Matching a target effective electron mass across crystals that contain zinc

Which of 10 crystals that contain zinc has an effective electron mass of 0.32 mₑ, within 0.01 mₑ? We calculate the effective electron mass one candidate at a time with GLLB-SC in GPAW 26.7.0. A relaxation with PBE provides the crystal structures for these calculations.

Previous calculations supply the minimum direct gap for all candidates. We list them here.

| candidate | structure | minimum direct gap (eV) |
|---|---|---|
| ZnGa2Se4 | I-4 | 2.4 |
| MgZnCd2Te4 | Cm | 1.9 |
| ZnCd5Se6 | R3 | 1.4 |
| Li2ZnSnSe4 | I-4 | 2.8 |
| Zn3Te2S | Cm | 1.2 |
| Zn3HgS4 | P3m1 | 1.8 |
| Zn2TeS | P-4m2 | 1.7 |
| Y4MgZnSe8 | F-43m | 1.8 |
| ZnPb2Se2S | Cm | 2.4 |
| MgZn2SeS2 | I-4m2 | 3.4 |

For crystals that contain zinc, earlier results link a larger minimum direct gap to a larger effective electron mass in most cases, and we pick candidates accordingly.

Our first calculation, for Zn3Te2S, yields 0.13 mₑ. This is too low, so we move to a crystal with a larger minimum direct gap: Li2ZnSnSe4, with 2.8 eV. It gives 0.32 mₑ. This crystal matches the target of 0.32 mₑ, and the search ends.